**Search over biaxial strain in the (001) plane for a target strain normal to the plane of Si3Ge2 (C2/m)**

This section determines the biaxial strain in the (001) plane for which Si3Ge2 (C2/m) has a strain normal to the plane of -1.42 %, with a tolerance of 0.10 %. The calculations were done with LAMMPS at the Tersoff level. Only the settings -2, -1, +1 and +2 % can be run.

At -1 %, the calculated value is 0.73 %. A crystal that is stretched in a plane usually gets thinner across it, and the value so far is too high. The next run accordingly uses +1 % and yields -0.72 %. A straight line through the last two points meets the target at about +2.0 %, so the next run is at +2 %, the nearest available setting. It gives -1.43 %. The result is within the tolerance, so no further runs are needed. Total: three runs.